Which of 15 crystals of three elements has a minimum direct gap of 0.77 eV, within 0.10 eV? The minimum direct gap is calculated with PBEsol in GPAW, one candidate at a time. Structures were relaxed beforehand with PBE. The mean atomic mass of each candidate is already known:

| candidate | mean atomic mass (u) |
|---|---|
| PdPtF8 (C2) | 45 |
| SnPbO3 (cubic perovskite) | 75 |
| ScNbO4 (P-4m2) | 34 |
| BeCdO2 (P3m1) | 38 |
| CdPbSe2 (R3m) | 119 |
| SiGeO4 (I-4) | 27 |
| B3BiO6 (C2) | 34 |
| MgZnTe2 (P3m1) | 86 |
| Sc2InN3 (P-3m1) | 41 |
| Ti2GeO6 (C2) | 29 |
| GeSnO4 (P2/c) | 43 |
| SrTiO3 (I4/mcm) | 37 |
| SrTiO3 (P4mm) | 37 |
| K2HCl (P4/mbm) | 29 |
| Cr2MoSi6 (C222) | 41 |

In earlier results for crystals of three elements, mean atomic masses and minimum direct gaps mostly move in opposite directions: a higher mean atomic mass, a smaller minimum direct gap. The selection follows this trend.

We start with GeSnO4 and obtain 1.17 eV. The value exceeds the target, so the next candidate has a higher mean atomic mass. PdPtF8, at 45 u, gives 0.74 eV. That is the crystal sought. Search complete after two runs.